**The strain along [0001] under uniaxial stress at which LaYCr2O6 (R3) attains a prescribed density**

The target is a density of 5.901 g/cm³ for LaYCr2O6 (R3), with a tolerance of 0.005 g/cm³. The strain along [0001] under uniaxial stress is varied between runs, each calculated with MACE-MPA-0 in MACE. At settings other than -1, 0, +1 and +2 %, no runs could be done.

The first run, at 0 %, gives 5.935 g/cm³. It is known that stretching a crystal usually lowers its density. With the current value too high, the search therefore moves to +1 %, where the result is 5.903 g/cm³. With this value the tolerance is met, and the search is complete.